A crystal with a given shear modulus among crystals of space group P4mm

Which of 8 crystals of space group P4mm has a shear modulus of 66 GPa, within 2 GPa? The shear modulus is calculated with PBE in GPAW, one candidate at a time.

Each candidate's volume per atom, taken from earlier calculations, is listed below.

```
candidate    volume per atom (Å³)
PbTiO3                       14.1
WMoSi2Ge2                    14.5
CsY2AsC                      35.1
Rb2Na2PBr                    34.1
Cs2Li2Br3Cl                  33.5
Ba2TiPbO6                    14.9
K2Ca2SbAs                    36.7
LiZnFe2As2                   14.5
```

Earlier results for crystals of space group P4mm show that those with a larger volume per atom mostly have a lower shear modulus. This guides the choice. First: K2Ca2SbAs, giving 10 GPa. Too low, hence Cs2Li2Br3Cl, with volume per atom 33.5 Å³, which is smaller. It gives 6 GPa. The result for Cs2Li2Br3Cl moved away from the target, against the rule of thumb, so volume per atom is not all that counts. The search continues. Since the value is too low, we choose Ba2TiPbO6, whose volume per atom is smaller at 14.9 Å³. Its result is 67 GPa. So this crystal is the one sought.